Our search covers 11 crystals that contain molybdenum. The target is a maximum lasting d-shell moment of 0.06 μB with a tolerance of 0.01 μB. Each step is one calculation with PBEsol+DMFT in w2dynamics 1.1.5 on the bands of Quantum ESPRESSO 7.5. Before these calculations, each structure had been relaxed with r2SCAN. The calculations assume a paramagnet at 600 K. We start from values found in earlier calculations. The following table gives the maximum instantaneous d-shell moment for each candidate.

| candidate | max. instantaneous moment of a d shell (μB) |
|---|---|
| PtIrWMo (Pmmm) | 1.74 |
| Mg2CrMoN4 (P-6m2) | 1.87 |
| Al5Mo (R-3c) | 1.73 |
| ReMoB2 (I-4m2) | 1.71 |
| Al4CuMo (I4/mmm) | 1.69 |
| Pt2Mo (Immm) | 1.79 |
| Ga3WMo2O12 (C2/m) | 1.58 |
| MoP2 (C2/m) | 1.71 |
| Mo2Si (P-62m) | 1.76 |
| Mn3MoO6 (R-3) | 4.82 |
| Ti3MoSi2 (Fmm2) | 1.77 |

A trend from earlier results guides the choice. Among crystals that contain molybdenum, those whose maximum instantaneous d-shell moment is larger mostly have a maximum lasting d-shell moment that is larger. Our first calculation is for Mn3MoO6. The maximum lasting d-shell moment is 4.80 μB. The value is above the target. We therefore choose Al4CuMo, which has a smaller maximum instantaneous d-shell moment of 1.69 μB, and obtain 0.00 μB. From the last two points, a straight line gives a maximum instantaneous d-shell moment of about 1.73 μB for the target. We pick Al5Mo, whose maximum instantaneous d-shell moment of 1.73 μB is nearest, and obtain 0.10 μB. That is too high, so next we pick a crystal with a smaller maximum instantaneous d-shell moment: ReMoB2, at 1.71 μB. It gives 0.05 μB. That value is near enough to the target, and we stop here with this crystal.